# Matching a set mean nearest-neighbour distance within a group of crystals of the CdI2 type

Search over 8 crystals of the CdI2 type for a mean nearest-neighbour distance of 2.554 Å within 0.020 Å. Method: vdW-DF3-opt2 in Quantum ESPRESSO, one candidate per run. Already available for all candidates is the mean atomic mass:

```
candidate  mean atomic mass (u)
SiO2                       20.0
ZrSe2                      83.1
SnSe2                      92.2
HfTe2                     144.6
SiS2                       30.7
HfS2                       80.9
ZrS2                       51.8
SiSe2                      62.0
```

Guide: for crystals of the CdI2 type, earlier results show a larger mean nearest-neighbour distance mostly where the mean atomic mass is higher.

Start with SiSe2: 2.483 Å.

Too low. Next is HfS2, whose mean atomic mass is higher (80.9 u). Result: 2.544 Å.

The result meets 2.554 Å within the tolerance, and this crystal is the one looked for.